Sr3SbAs (Pm-3m): density against pressure

Aim: find the pressure at which Sr3SbAs (Pm-3m) has a density of 3.923 g/cm³ (tolerance 0.010 g/cm³). Method: revTPSS, run in VASP 6.6.1. The available settings are 0, 0.5, 1, 1.5 and 2 GPa. No runs are possible between or beyond them.

The first calculation, at 0 GPa, comes out at 3.860 g/cm³. 1 GPa next, because the value is too low and pressure raises the density. Result: 3.981 g/cm³.

A straight line through the last two runs reaches the target at about 0.52 GPa. Nearest available setting is 0.5 GPa, which gives 3.922 g/cm³. Inside the tolerance, so search finished. Total: three runs.